Selecting one of the crystals that contain zinc by its minimum direct gap

I want to find which of the 17 crystals that contain zinc reaches a minimum direct gap of 4.8 eV, within 0.3 eV. To answer this I calculate one candidate at a time with GLLB-SC in GPAW 26.7.0. Before these calculations, all structures had been relaxed with r2SCAN. I start from the mean atomic mass, which is available for all candidates:

```
candidate                 mean atomic mass (u)
Zn4CdTe4Se (R3m)                          96.3
CaZnF4 (I4_1/a)                           30.2
Zn3HgTe4 (P3m1)                          113.4
Zn2BeCdTe2Se2 (Cmm2)                      83.2
ZnCd2HgSe4 (Pm)                          100.8
ZnCd2WN4 (Pc)                             66.3
ZnSe (zinc blende)                        72.2
Zn3PbTe2Se2 (Pm)                         102.1
Zn2PN3 (Cmc2_1)                           34.0
K6ZnSe4 (P6_3mc)                          56.0
KZnF3 (cubic perovskite)                  32.3
ZnBe2H6 (C222)                             9.9
ZnCd5Se6 (P3m1)                           91.8
ZnCdTeSe (Pmm2)                           96.1
ZnCd3Se4 (P3m1)                           89.8
Zn2Pb2SeS3 (P3m1)                         90.0
Zn3HgSeS3 (P3m1)                          71.5
```

Earlier results for crystals that contain zinc show that those with a higher mean atomic mass mostly have a smaller minimum direct gap. This relation guides the choice among the candidates.

First run: Zn3PbTe2Se2, giving 1.6 eV. That is too low, so the next candidate should have a lower mean atomic mass. I chose Zn3HgSeS3, whose mean atomic mass is 71.5 u. It gives 1.8 eV. The value lies below the target, which points to a lower mean atomic mass. The next candidate is KZnF3, with 32.3 u, and it yields 8.7 eV. The straight line through the last two results meets the target near a mean atomic mass of 54.5 u, so I ran K6ZnSe4, whose mean atomic mass of 56.0 u is the closest left. It gives 4.4 eV. Since the result is below the target, I picked a crystal with a lower mean atomic mass: Zn2PN3, at 34.0 u. It gives 4.9 eV. That is within tolerance of the target, so this is the crystal the search was for.